**A target density among crystals of space group C2/m that contain sulfur**

Target: a density of 5.511 g/cm³, within 0.200 g/cm³, among 11 crystals of space group C2/m that contain sulfur. Each candidate is calculated with PBE in Quantum ESPRESSO, one after the other. The known mean atomic mass of the candidates is as follows.

```
candidate,mean atomic mass (u)
Ge4Te2SeS,82.09
Pb5SeS4,124.32
BaSn2PbS4,88.77
Cu2SO5,29.89
Pb4Te2SeS,149.38
Pb2AsPS6,71.27
Sn4Te2SeS,105.13
ScTaPb2S6,83.27
AgPS3,47.00
BiS2,91.03
RbKLa2S4,66.33
```

Earlier results for crystals of space group C2/m that contain sulfur show that those with a higher mean atomic mass mostly have a higher density. The search uses this to choose the next candidate.

1. The search starts with Pb5SeS4, which gives 7.473 g/cm³.
2. Too high. The next candidate, Ge4Te2SeS, has a lower mean atomic mass of 82.09 u and gives 5.648 g/cm³.

The result for Ge4Te2SeS, 5.648 g/cm³, lies within the tolerance, and the search stops after two runs.